Calculations with HSE06 in VASP were used to determine at which pressure the band gap of GaAlAs2 (P3m1) came to 1.582 eV, within 0.010 eV. Prior to these calculations, PBEsol had been used to relax the crystal structures. Runs could be performed only at 0, 2, 4 and 8 GPa.

The first value obtained, at 8 GPa, was 1.875 eV. Since the first run was at the limit of the range and gave too high a value, every remaining candidate lay on one side of it. The following run used 2 GPa and returned 1.723 eV. Since the last step had not gone far enough, the search continued in the same direction to 0 GPa, which gave 1.581 eV. Since this fell within the tolerance, the search stopped after three runs. Interpolation between the runs put the setting for exactly 1.582 eV at about 0.01 GPa.